The strain along [11-20] under uniaxial stress required for a set minimum direct gap in ScAlO3 (R3c)

Exercise: at which strain along [11-20] under uniaxial stress does the minimum direct gap of ScAlO3 (R3c) reach 4.64 eV, within 0.01 eV? We answer this with PBE calculations in VASP. Consider only 0, +1.2, +2.4 and +3.6 %, since runs at any other setting are not possible here.

The first run, at +1.2 %, gives 4.72 eV. Since the value is too high and one run does not fix the direction, a second point is taken at 0 %. It gives 4.76 eV. The line through the two most recent results meets the target at roughly +3.6 %. Rounded to an available setting, this is +3.6 %, giving 4.64 eV. The value is accepted. In total, three runs were made.